The transverse speed of sound is to be calculated with PBEsol in the unnamed plane-wave code, one crystal at a time, until one of 11 crystals of four elements is found with a value of 1.51 km/s, within 0.07 km/s.

The following table lists the candidates with their mean atomic mass, which is known beforehand.

| candidate | structure | mean atomic mass (u) |
|---|---|---|
| Ga6Sb3AsP2 | Pmm2 | 76.71 |
| Al2CuPSe2 | I-4m2 | 51.07 |
| NiPdSiGe | Pmc2_1 | 66.46 |
| TiWSi2Ge2 | P4mm | 72.19 |
| ZrHfTiN3 | I4mm | 59.93 |
| Ti3NbCN3 | P4mm | 36.32 |
| NaLaPb2O6 | P4/mmm | 67.23 |
| Cd4HgTe3Se2 | R3m | 119.10 |
| AlGaIn2O6 | P-6m2 | 42.23 |
| AlGa3In2As6 | C222 | 76.28 |
| Sc2AlIn3N6 | Cm | 45.45 |

A guide for the search comes from earlier results for crystals of four elements. Within this group, a higher mean atomic mass mostly goes with a lower transverse speed of sound.

The first candidate is Ga6Sb3AsP2, with a transverse speed of sound of 2.69 km/s. The value is too high. We move to a higher mean atomic mass and take Cd4HgTe3Se2 (119.10 u), which gives 1.51 km/s. With this the search is complete. This crystal meets the target of 1.51 km/s within the tolerance.